We wish to know the thickness of a film with (110) faces at which the mean nearest-neighbour distance of BP (zinc blende) comes to 1.948 Å, give or take 0.001 Å. Calculations with PET-MAD-S 1.6, carried out in UPET, will settle the question. The calculations can be carried out only at the following settings: 4.8, 9.6, 14.4 and 19.2 Å.

The opening run is made at 9.6 Å, and it returns 1.930 Å. The value is below the target. One run alone does not show the direction to move in, so we try 14.4 Å next and obtain 1.942 Å. Since the last step helped without reaching the target, we carry on to 19.2 Å and find 1.948 Å. This is within the tolerance, so the search stops here.